Goal: find the pressure that brings the lattice parameter c of SiS2 (I-42d) to 8.995 Å, give or take 0.020 Å. Method: PBEsol, code: the unnamed code. Runs are possible only at 0, 1.5, 3 and 6 GPa.

Starting point: 0 GPa, which gives 8.605 Å. Because the first run already used an extreme setting and its value was too low, the search can only move in one direction. We tried 1.5 GPa next, which gives 8.656 Å.

Right direction, too small a step. So we continue to 3 GPa and get 8.777 Å. The linear estimate from the two latest results is about 5.7 GPa. At 6 GPa, the nearest available setting, the result is 8.992 Å. That is close enough to 8.995 Å to count, so the search ends after four runs.